The task is to find the pressure that gives NiCu4AgSn2 (R3m) a density of 9.384 g/cm³, to within 0.030 g/cm³. The runs use PET-OMat-S in UPET. Calculations are available only at the following settings: 0, 2, 4 and 8 GPa.

The first run, at 0 GPa, gives 9.075 g/cm³.
The value so far is too low. Since pressure raises the density, the next run moves to 4 GPa, which gives 9.385 g/cm³.
With this value inside the tolerance, no further runs are needed.